For Ge5Sn (Cm) I looked for the pressure that gives a lattice parameter c of 9.6619 Å, accepting a deviation of up to 0.0050 Å. The calculations were done with LDA in CP2K 2026.2. My runs are limited to 0, 0.5, 1, 1.5 and 2 GPa.

At 2 GPa the result is 9.5676 Å. Status: the value is too low. From physics, pressure usually shortens the lattice parameters. I therefore ran 1.5 GPa next, which returned 9.5896 Å.

A linear estimate from the last two points puts the target near −0.14 GPa. I ran the closest setting, 0 GPa, and got 9.6594 Å. That is within tolerance, so I stopped there.